Adjustment of the lattice parameter a of InCuSeS (P1) by variation of the share of Se replaced by Te

It is to be determined at which share of Se replaced by Te a lattice parameter a of 7.0425 Å ± 0.0100 Å is obtained for InCuSeS (P1). HSE06 calculations are run in the unnamed code for this. Only the settings 0, 25, 50, 75 and 100 % can be used for the runs.

At 0 %, a value of 6.9833 Å is found in the first run. Too low a value was returned by the first run, made at an extreme setting. This left settings on a single side, of which 50 % was taken next. It gave 7.0919 Å. Linear estimation from the last two runs points to about 27 %, so 25 % is used as the nearest setting. This yields 7.0483 Å. The target of 7.0425 Å is reached within the tolerance. No further settings were tried.